# Target transverse speed of sound in crystals that contain germanium: candidate search

Target: a transverse speed of sound of 2.585 km/s, within 0.050 km/s, among 11 crystals that contain germanium. Candidates are calculated one at a time with PET-OMAD-S in UPET 0.3.1.

Known mean atomic mass for all candidates:

```
candidate      structure  mean atomic mass (u)
HfSiGeC             P3m1                    73
LiInGe      half-Heusler                    65
SrCuAuGe2          I-4m2                    99
Pd2SiGe           Pmc2_1                    78
Li7Ge2              Cmmm                    22
SiGe3C2         P6_3/mmc                    45
SiGe                R-3m                    50
GeSn4PbSe6          C2/m                   102
Ge3Sn3N8              R3                    49
ZrHfGe2           P4/mmm                   104
Ti3TaGe2            I4mm                    78
```

Earlier results for crystals that contain germanium show that those with a higher mean atomic mass mostly have a lower transverse speed of sound. This guides the choice of candidates.

Ge3Sn3N8 is calculated first: 2.887 km/s. Too high. Next is HfSiGeC, with the higher mean atomic mass of 73 u, giving 2.599 km/s. With a target of 2.585 km/s, this crystal meets the criterion, and no further crystals are needed.